Here we search 10 crystals of three elements for a density of 6.68 g/cm³. The tolerance is 0.20 g/cm³. We calculate one candidate after the other with PET-MAD-S 1.6 in UPET 0.3.1. For each candidate we already know the mean atomic mass. The table lists it.

```
candidate	mean atomic mass (u)
WPO5 (Pnma)	42
Co2MoB4 (Immm)	37
GaCuAu2 (Heusler)	132
GaW4Te8 (F-43m)	140
TiVGe2 (Immm)	61
CdPbS2 (Pmmn)	96
K2Sn2O3 (I2_13)	52
Si3GeC2 (Cmc2_1)	30
ZnAgP (half-Heusler)	68
Ga3AsP2 (Cc)	58
```

Earlier results for crystals of three elements show that those with a higher mean atomic mass mostly have a higher density. We use this to guide the choice.

First up is K2Sn2O3, with a density of 4.15 g/cm³. The result is too low. We move to a higher mean atomic mass and take CdPbS2 (96 u). It gives 6.80 g/cm³. CdPbS2 gives 6.80 g/cm³. That meets the target of 6.68 g/cm³. It took two runs.